Which of 11 crystals of space group P4/mmm that contain rhenium has a density of states near the Fermi level of 1.116 states/eV per atom, within 0.030 states/eV per atom? To answer this, the density of states near the Fermi level is calculated for one candidate at a time with PBE in VASP 6.6.1.

Values of the volume per atom, taken from earlier calculations, are shown for every candidate in the table.

| candidate | volume per atom (Å³) |
|---|---|
| Ba2HfReO6 | 14.096 |
| AlAgRe2 | 15.186 |
| FeRe2SnC | 13.545 |
| ReMoO6 | 13.772 |
| CuRe | 13.562 |
| Mn5Pt2Re | 13.108 |
| InAgRe2 | 16.883 |
| ZnAgRe2 | 15.328 |
| GaAgRe2 | 15.318 |
| ReWO6 | 13.871 |
| RhRe | 14.355 |

Previous results show a trend within crystals of space group P4/mmm that contain rhenium: a larger volume per atom mostly goes with a higher density of states near the Fermi level. The search uses this to choose.

1. Calculation begins with Mn5Pt2Re, which gives 0.783 states/eV per atom.
2. A larger volume per atom is needed after this low result, and Ba2HfReO6, at 14.096 Å³, is calculated next, giving 0.267 states/eV per atom.
3. The rule of thumb fails for Ba2HfReO6, whose result moved away from the target, indicating that the volume per atom does not account for everything. More candidates follow. Since the result falls short of the target, the next candidate is InAgRe2, with a larger volume per atom of 16.883 Å³. Its result is 1.127 states/eV per atom.

The result matches the target of 1.116 states/eV per atom within the tolerance, so this is the crystal that was looked for.